Searching crystals that contain cadmium for a target band gap

The aim is to find, among 11 crystals that contain cadmium, one whose band gap is 2.3 eV within 0.1 eV. Candidates are done one at a time, with mBJ in VASP 6.6.1. The structures were relaxed with PBE before these calculations. The mean atomic mass of each candidate is already known:

| candidate | structure | mean atomic mass (u) |
|---|---|---|
| Cs2CdSnI6 | P4/m | 125.83 |
| Zn4CdO5 | Cm | 45.39 |
| CdSnO3 | Pnma | 55.82 |
| Mg3Zn4CdTe8 | Pm | 91.73 |
| Zn5CdS6 | P3m1 | 52.64 |
| HfZnCdGeO6 | R3 | 52.49 |
| Cs2CdAu4S4 | Ibam | 117.67 |
| CdHgTeSe | Pmm2 | 129.89 |
| CdPbTeSe | R3m | 131.55 |
| Cd6Te2SeS3 | P3m1 | 92.07 |
| Cd5Te3Se2 | I-4m2 | 110.28 |

Among crystals that contain cadmium, those with a higher mean atomic mass mostly have a smaller band gap. Earlier results show this. The search uses it.

The first candidate is Cs2CdSnI6. Its band gap comes out at 1.3 eV. That is too low. The next candidate has a lower mean atomic mass. It is Cd6Te2SeS3, at 92.07 u, and it gives 1.1 eV. Cd6Te2SeS3 moved the result the wrong way despite its mean atomic mass. The mean atomic mass does not decide everything. The search continues. Because the last value is too low, CdSnO3 is chosen next for its lower mean atomic mass of 55.82 u, yielding 2.3 eV. This is the crystal that was sought. The search ends.